Selecting a crystal from crystals of space group P4/mmm by its density

In this section I try to find which of 11 crystals of space group P4/mmm has a density of 6.4 g/cm³ to within 0.2 g/cm³, calculating the density of one candidate after another with PET-OMat-S in UPET 0.3.1. For each candidate, the mean atomic mass is already known, as shown in the table below.

```
candidate    mean atomic mass (u)
La2TiZnO6                   48.71
Sr2HfSnO6                   56.84
Al5Ni2Cu3                   44.29
Al5RhWMo                    64.70
Al3Ni2Ru                    49.90
Ti2NbAl12Mo                 38.02
K3VBi2O9                    48.68
KCoF3                       31.01
Fe9CoPd2                    64.53
LaTi2BiO6                   53.96
MnFe5Co2Ni2                 56.94
```

The choice of candidates was guided by earlier results for crystals of space group P4/mmm, which show that those with a higher mean atomic mass mostly have a higher density as well.

I started with Ti2NbAl12Mo, and its density comes out as 4.0 g/cm³. The value is below the target, so the search moves to a candidate with a higher mean atomic mass. This is Sr2HfSnO6, whose mean atomic mass is 56.84 u, and it gives 6.7 g/cm³. From a linear estimate based on the last two results, the target lies at a mean atomic mass of about 54.75 u. I therefore chose LaTi2BiO6, the nearest remaining candidate with 53.96 u, which gives 7.1 g/cm³. This does not fit the rule of thumb, since the result for LaTi2BiO6 is further from the target, which means that more than the mean atomic mass is involved, and the search continues. Because the last result is too high, La2TiZnO6 was taken next, as its mean atomic mass of 48.71 u is lower, and the calculation gives 6.5 g/cm³. Since this result lies within the tolerance, this crystal is the one being looked for, and the search was complete after four runs.